# Searching among crystals that contain tellurium for a given bulk modulus

One at a time, 10 crystals that contain tellurium are calculated with Stillinger-Weber in LAMMPS 22 Jul 2025 until one has a bulk modulus of 49 GPa, within 1 GPa. The mean nearest-neighbour distance of the candidates, taken from earlier calculations, is listed below.

| candidate | structure | mean nearest-neighbour distance (Å) |
|---|---|---|
| Zn4CdTe4Se | Imm2 | 2.5877 |
| ZnHg2Te3 | P3m1 | 2.7125 |
| Zn6Te5S | Cm | 2.5443 |
| Hg4TeS3 | P3m1 | 2.5635 |
| Zn3Hg3Te5Se | P3m1 | 2.6538 |
| Zn12Te10SeS | P1 | 2.5468 |
| Hg6TeS5 | P3m1 | 2.5536 |
| Zn4Te2SeS | Pmm2 | 2.4719 |
| Cd4TeS3 | P3m1 | 2.5537 |
| Cd4Te2SeS | R3m | 2.6431 |

The choice is guided by earlier results for crystals that contain tellurium: where the mean nearest-neighbour distance is larger, values of bulk modulus are mostly lower.

The first result, for Zn4Te2SeS, is 81 GPa. This is more than the target, which points toward a larger mean nearest-neighbour distance. Zn3Hg3Te5Se, with 2.6538 Å, gives 49 GPa. This is the crystal that was looked for, and the search ends.